The task is to pick from 10 crystals of the Cu3Au type that contain aluminium the one whose elastic constant C11 is 140.36 GPa, to within 2.00 GPa. Each candidate in turn is calculated with MACE-MPA-0, using MACE. From earlier calculations, the candidates have these mean nearest-neighbour distances:

```
candidate  mean nearest-neighbour distance (Å)
Zr3Al                                    3.096
HfAl3                                    2.880
ZrAl3                                    2.894
YAl3                                     3.017
La3Al                                    3.523
AlCu3                                    2.603
Al3Ni                                    2.691
AlCo3                                    2.522
AlNi3                                    2.518
TiAl3                                    2.800
```

Earlier results for crystals of the Cu3Au type that contain aluminium link the two properties: a larger mean nearest-neighbour distance usually means a lower elastic constant C11. We use this to choose. First comes AlCo3, with a result of 185.43 GPa. That is too high. So we take a crystal with a larger mean nearest-neighbour distance: HfAl3, at 2.880 Å. It gives 182.62 GPa. We need to come down, so we choose YAl3, whose mean nearest-neighbour distance is larger, at 3.017 Å. This gives 139.38 GPa. This is the crystal we looked for.